Finding the share of Nb replaced by Ta at which NbP (I4_1md) reaches a target lattice parameter a

Target: a lattice parameter a of 3.344 Å for NbP (I4_1md), within 0.001 Å. Setting to vary: share of Nb replaced by Ta. Each value is calculated with PBE in SIESTA 5.4.2. The setting is limited to a fixed set. It can take 0, 25, 50, 75 and 100 %, and nothing in between.

The first run is at 25 %. It gives 3.347 Å. The value is too high. We do not yet know the direction, so we try 50 %. This gives 3.344 Å. Close enough. The search stops after two runs.